The search covers 10 crystals that contain aluminium, with the goal of a mean nearest-neighbour distance of 2.60 Å within 0.04 Å. One candidate at a time is calculated with PET-OMat-S, run in UPET. The table below gives the known mean atomic mass of every candidate.

\begin{tabular}{lrr}
\hline
candidate & structure & mean atomic mass (u) \\
\hline
AlGaIn2N4 & Aem2 & 47.8 \\
Al3As8P3 & P-6 & 55.2 \\
TiNb3Al2Rh6 & P-3m1 & 83.2 \\
Al3GaH12 & R-3m & 10.2 \\
Sc2AlAs3 & Immm & 56.9 \\
Y4AlGaSb6 & Pm & 98.6 \\
TaAl5 & P6\_322 & 52.6 \\
GaAlSb2 & C222 & 85.1 \\
Lu2YAlO6 & R32 & 56.2 \\
MnAlMo & I4mm & 59.3 \\
\hline
\end{tabular}

Previous work on crystals that contain aluminium indicates that a higher mean atomic mass usually accompanies a larger mean nearest-neighbour distance. This relation helps decide which candidate to try next.

The first calculation, for AlGaIn2N4, yields a mean nearest-neighbour distance of 1.98 Å. The result lies below the target, so the next choice is GaAlSb2, with a higher mean atomic mass of 85.1 u. This gives 2.88 Å. Joining the last two results with a straight line points to a mean atomic mass of about 73.5 u. Among those still untried, TiNb3Al2Rh6 (83.2 u) is nearest, and its result is 2.58 Å. This crystal is therefore the one that was looked for, and the search ends here.